Our task is to find the biaxial strain in the (001) plane that brings the strain normal to the plane of Nb (bcc) to 1.8 %, within 0.2 %. Each trial is a calculation with PBEsol, run in GPAW 26.7.0. The choice is restricted. Runs are possible at -1.5, -0.75, +0.75 and +1.5 %, and not at values in between.

A first calculation at -0.75 % gives 0.9 %.

Here the result is too low. Since a crystal that is stretched in a plane usually gets thinner across it, we can tell where to look rather than guess. The next run uses -1.5 %, and it yields 1.7 %. That value is near enough to the target, so we stop after two runs.